This search finds the pressure that brings the maximum zone-centre phonon frequency without LO shift of KBr (rock salt) to 135 cm⁻¹, with a tolerance of 3 cm⁻¹. All runs were done with PBEsol in Quantum ESPRESSO. Keep in mind that the calculations are available at 0, 1.5, 3 and 6 GPa and at no other settings.

At 0 GPa, the result is 115 cm⁻¹.

We began at the edge of the range of settings, and the value fell short. The search can only continue on the remaining side, and the next candidate is 3 GPa, giving 153 cm⁻¹.

A straight line through the last two runs reaches the target at about 1.6 GPa. The nearest available setting is 1.5 GPa, which gives 136 cm⁻¹.

This is acceptably close to the target of 135 cm⁻¹, so the search is complete.